We sought the share of As replaced by P at which the band gap of Al2SbAs (P-4m2) reaches 0.60 eV, within 0.01 eV. The band gap was calculated with PBEsol in GPAW 26.7.0. Only 0, 25, 50, 75 and 100 % are available as settings for the runs.

The run at 0 % gives 0.63 eV.

The result of the first run was too high. That run used a setting at the end of the range, so only one side was left to search. With 50 %, the value was 0.58 eV.

The linear estimate is 30 %. The nearest setting we can use is 25 %. It gives 0.60 eV.

This lies within the tolerance, which ends the search after three runs.

We list the runs in the table below. They appear in the order in which they were made.

```
share replaced (%)  band gap (eV)
0                            0.63
50                           0.58
25                           0.60
```